The question is which pressure brings the minimum direct gap of MgS (rock salt) to 4.244 eV, within 0.050 eV. It is answered with PBEsol in FLEUR MaX-R8.1. The data set covers 0, 3, 6, 9 and 12 GPa and no other settings.

First run: at 0 GPa, 3.700 eV. At the end setting of the first run, the value was too low. So the search can only move one way. 3 GPa comes next, with a result of 3.988 eV. Drawing a straight line through the last two results puts the target near 5.7 GPa. The closest setting we can use is 6 GPa. The result is 4.252 eV. This is close enough to 4.244 eV. The search is complete.